The search concerns Ge6SnTe6Se (Cm): which strain along [100] under uniaxial stress gives a volume per atom of 29.087 Å³, within 0.040 Å³? It is carried out with PBE in VASP. The available settings are limited to 0, +1.5, +3 and +4.5 %.

The first run is made at 0 %. Result: 28.241 Å³.

So far the result is too low. It is known that stretching a crystal usually gives it more volume. The next setting was therefore +1.5 %, which gave 28.521 Å³.

The last two runs, joined by a straight line, point to about +4.5 %. At +4.5 %, the nearest available, 29.087 Å³ is obtained.

This result lies within the tolerance, so no further runs are needed. Total: three runs.